Among 9 crystals of space group Pm-3m that contain nitrogen, the one sought has a shear modulus of 108 GPa, allowing 3 GPa. Its shear modulus is obtained candidate by candidate with SevenNet-l3i5 in SevenNet 0.13.0. Known values of the formation energy from earlier calculations are collected for all candidates here.

```
candidate	formation energy (eV/atom)
V4CN3	-0.87
Ti4C3N	-1.17
TiV3N4	-1.18
Fe4N	-0.06
Hf3TiN4	-1.77
Al3NiN	-0.31
Ti3InN4	-1.02
Zr3HfN4	-1.74
Ti3VN4	-1.55
```

In earlier results for crystals of space group Pm-3m that contain nitrogen, crystals whose formation energy is higher mostly had a lower shear modulus. The search follows this rule within the family.

Al3NiN comes first. Its shear modulus is 64 GPa.

Since the result falls short of the target, Ti3InN4 follows, its formation energy being lower at -1.02 eV/atom. The result is 117 GPa.

Joining the two latest results by a straight line points to a formation energy of roughly -0.90 eV/atom. V4CN3, with -0.87 eV/atom, is nearest among those left and yields 67 GPa.

Search outcome: based on the results so far and the rule that guided the search, the wanted crystal should have a formation energy between -1.02 eV/atom and -0.87 eV/atom. None of the untried candidates falls in that range. The closest result was that of Ti3InN4, at 117 GPa.